### Finding the strain along [0001] under uniaxial stress at which CdAs2O6 (P-31m) has the wanted density

At which strain along [0001] under uniaxial stress does CdAs2O6 (P-31m) reach a density of 6.02 g/cm³, within 0.01 g/cm³? We settle this with LDA calculations done in CP2K. The available settings are 0, +0.75, +1.5 and +2.25 %, and any answer must come from this list.

Our first calculation was done at +1.5 %. It gives 5.99 g/cm³. Our current value was too low. Physics helps here: stretching a crystal usually lowers its density. That fixes the side of the next setting, +0.75 %, and the run there gave 6.02 g/cm³. This result is inside the tolerance, so the search is complete.